Candidates are drawn from 10 crystals of four elements, and for each in turn the formation energy is calculated with PBEsol in VASP 6.6.1. The aim is a value of -2.33 eV/atom, within 0.09 eV/atom.

For all candidates the mean atomic mass is available in advance:

```
candidate,structure,mean atomic mass (u)
RbKNb2O6,Amm2,41
Ge2Sn4Te3Se3,P2/m,103
ScAl2InN4,R-3m,34
TaMoCN,P-6,76
ScTaPb2O6,Fm-3m,74
Zn4CdAu2Pd,R-3m,109
NbVMoO8,Cm,33
ZrMoSiC,R3m,57
Ta2NbCN2,Pm,82
ScAl5Ag6O12,P-31m,42
```

For crystals of four elements, earlier calculations indicate that the formation energy is mostly higher where the mean atomic mass is higher. The selection of candidates follows this trend. The search begins with Zn4CdAu2Pd, which gives -0.24 eV/atom. With the result above the target, ScAl5Ag6O12 follows, having a mean atomic mass of 42 u, which is lower. Its result is -2.09 eV/atom. From the last two results, a linear estimate suggests a mean atomic mass of about 33 u. The remaining candidate nearest to this is NbVMoO8 (33 u), giving -2.34 eV/atom. As the value meets the target of -2.33 eV/atom within the tolerance, the search ends with this crystal.